We look among 13 crystals of the WC type for one with a density of 16.9 g/cm³, to within 0.4 g/cm³. Each candidate is calculated separately with CHGNet 0.3.0 in the chgnet package. Each candidate's mean atomic mass is known beforehand and appears in the table below.

```
candidate	mean atomic mass (u)
IrRu	147
NbP	62
MnCo	57
WN	99
NbN	53
LiPd	57
NiCu	61
NiPd	83
CoAg	83
NbAs	84
MgIn	70
CoPd	83
WP	107
```

Among crystals of the WC type, a higher mean atomic mass has mostly gone with a higher density in earlier results, and this guides which candidate to try next.

We start with LiPd. It gives 6.7 g/cm³. That is below the target, so the next candidate should have a higher mean atomic mass: WP, whose mean atomic mass is 107 u. It gives 12.3 g/cm³. Since the value is too low, the next choice is IrRu, whose mean atomic mass of 147 u is higher. It yields 17.1 g/cm³. This crystal falls within the tolerance of the target, so the search ends with it.